At which strain along [010] under uniaxial stress does the minimum direct gap of Al2GaInP4 (Pm) reach 1.493 eV, within 0.004 eV? We answer this with PBEsol calculations in GPAW. The geometries used here come from earlier relaxations with r2SCAN. Runs can be performed at -1.5, -0.75, 0, +0.75 and +1.5 %, but not at any intermediate setting.

Starting at 0 %, we obtain 1.468 eV.

That is below the target. A second run, at -0.75 %, gives 1.486 eV and shows the direction.

Going further in the same direction, to -1.5 %, yields 1.496 eV.

This lies within the tolerance, which completes the search.

By interpolation, the setting for exactly 1.493 eV is close to -1.275 %.

Below is a summary of every run so far, listed in the order they were done.

| strain (%) | minimum direct gap (eV) |
|---|---|
| 0 | 1.468 |
| -0.75 | 1.486 |
| -1.5 | 1.496 |